# Target transverse strain for Ti2Nb2Co5Ni (P4/mmm): search over strain along [110] under uniaxial stress

This search targets a transverse strain of -0.34 %, within 0.06 %, for Ti2Nb2Co5Ni (P4/mmm), varying the strain along [110] under uniaxial stress. All runs use SevenNet-0 in SevenNet. Runs can be performed at -1.5, -0.75, +0.75 and +1.5 %, and at no other setting.

At -0.75 %, the first run yields 0.36 %. It is known that a crystal that is stretched in one direction usually shrinks across it. As the value was too high, the search moved to +0.75 %, and the result was -0.30 %. This lies within the tolerance of the target value, and the search ends here.